This section looks for a mean nearest-neighbour distance of 2.785 Å, within 0.030 Å, among 12 crystals of space group P-6m2. We compute the mean nearest-neighbour distance of each candidate separately, with LDA in GPAW. For all candidates, the mean atomic mass is known in advance. It is given below.

```
candidate   mean atomic mass (u)
LaScO3                     46.37
NaNbSeS                    56.73
Cu3Sn                      77.34
CaPbH4                     41.88
Al3Ni                      34.91
Li2AgAuSn2                 92.69
BP                         20.89
Y2MnNiO6                   38.74
HfSiC2                     57.65
In2SeS                     85.17
TaAsBr                    111.93
MnZnO2                     38.08
```

Earlier results for crystals of space group P-6m2 show that those with a higher mean atomic mass mostly have a larger mean nearest-neighbour distance. This guides the choice of candidate.

First comes NaNbSeS. Its result is 2.585 Å. This is too low. So a crystal with a higher mean atomic mass is next: Cu3Sn, with a mean atomic mass of 77.34 u. It gives 2.497 Å. The result for Cu3Sn moved away from the target. This goes against the rule of thumb. So the mean atomic mass is not all that counts. The search goes on. Since the result is too low, Li2AgAuSn2 comes next. Its mean atomic mass of 92.69 u is higher. The calculation gives 2.768 Å. This crystal meets the target of 2.785 Å. No more candidates need testing.